Tuning the mean nearest-neighbour distance of LiF (rock salt) by share of Li replaced by Na

Question: at which share of Li replaced by Na does the mean nearest-neighbour distance of LiF (rock salt) reach 2.12 Å, within 0.03 Å? Calculations with PBEsol in VASP 6.6.1 are used to answer it. Only the following settings can be checked: 0, 12.5, 62.5, 75 and 100 %.

Run 1 was made at 100 % and gave 2.31 Å. Run one was made at the end of the range and returned too high a value. That leaves settings on one side only. 62.5 % comes next and gives 2.19 Å.

Continuing in the same direction to 12.5 % yields 2.02 Å. Result of the search: no setting found. The target, 2.12 Å, falls between the values for the neighbouring settings 12.5 % and 62.5 %, and neither is close enough. 62.5 % is nearer, at 2.19 Å. Interpolating linearly, the target would be reached at about 42 %.